The aim is to identify, among 10 crystals that contain zinc, a crystal whose mean nearest-neighbour distance is 2.40 Å within 0.02 Å. Candidates are calculated sequentially with LDA, using the unnamed plane-wave code.

The table below gives the known mean atomic mass of every candidate.

| candidate | structure | mean atomic mass (u) |
|---|---|---|
| MgZn3Hg2Se6 | P31m | 91 |
| ZnCu2GeSe4 | I-4 | 73 |
| InGaZnO4 | R3m | 45 |
| Mg2Zn3CdSe6 | P31m | 69 |
| ZnSn5Se6 | Cmm2 | 94 |
| MnZn3S4 | Pm-3m | 47 |
| Zn3BeCd4Se8 | Pm | 80 |
| Zn5CdS3O3 | P3m1 | 49 |
| Zn2Cd2Te3Se | R3m | 102 |
| ZnAl | P4/mmm | 46 |

Earlier results show that for crystals that contain zinc the mean nearest-neighbour distance is mostly larger when the mean atomic mass is higher. The choice of candidates follows this trend.

The search begins with MgZn3Hg2Se6, which gives 2.46 Å.

As the result lies above the target, ZnCu2GeSe4 is chosen next for its lower mean atomic mass of 73 u. It yields 2.36 Å.

From the last two results, a linear estimate locates the target at a mean atomic mass of about 80 u. Zn3BeCd4Se8, at 80 u, is the closest candidate left and gives 2.41 Å.

The result agrees with the target of 2.40 Å within the tolerance, and this crystal is therefore the one that was sought.